This search concerns 15 crystals that contain phosphorus, of which one with a band gap within 0.070 eV of 2.421 eV is to be found. Each candidate is evaluated separately in VASP 6.6.1 with evGW@r2SCAN. All structures were relaxed beforehand with r2SCAN, and these geometries were kept for the present calculations. For guidance, the mean atomic mass of every candidate, known in advance, is tabulated below.

```
candidate     structure  mean atomic mass (u)
AlInP2           Pmn2_1                 50.94
ZnSnP2            P-4m2                 61.51
InP         zinc blende                 72.90
KInP2S7              C2                 40.03
Ga6SbAsP4          C222                 61.58
Al3As2P           I-4m2                 43.63
Al6Sb3As2P           Cm                 59.00
GaIn4As2P3         Imm2                 77.18
Al6SbAsP4          C222                 40.21
Ga3InP4           P-43m                 55.99
Ag6AsPS8             Pm                 63.10
In6SbAsP4          C222                 84.12
GaIn4Sb2P3         Imm2                 86.54
AlBP2            Pmn2_1                 24.93
In2CdGeP4         I-42m                 67.32
```

In earlier results for crystals that contain phosphorus, the mean atomic mass and the band gap mostly move in opposite directions: a higher mean atomic mass goes with a smaller band gap. This trend is used in selecting the next candidate. GaIn4As2P3 was calculated first and yielded 1.049 eV. Being below the target, the result points to a lower mean atomic mass. For AlInP2 (mean atomic mass 50.94 u), the calculation gave 2.466 eV. With this result inside the tolerance, the search among the crystals was concluded after two runs.